**Fermi velocity of GaCo (CsCl type) as a function of pressure**

The aim is to find the pressure at which the Fermi velocity of GaCo (CsCl type) reaches 2.795 ×10⁵ m/s, within 0.010 ×10⁵ m/s. This is determined from r2SCAN calculations in the unnamed code. Only the following settings can be computed: 0, 5, 10, 15 and 20 GPa.

At 0 GPa, the first calculation gives 2.642 ×10⁵ m/s. Starting from an extreme setting gave a value that is too low. That leaves settings on one side only, and the next run, with 5 GPa, gives 2.717 ×10⁵ m/s.

From a straight line through the two latest points, the target lies at about 10.2 GPa. At 10 GPa, the nearest setting, the result is 2.790 ×10⁵ m/s. This run is within the tolerance. No further settings are tried.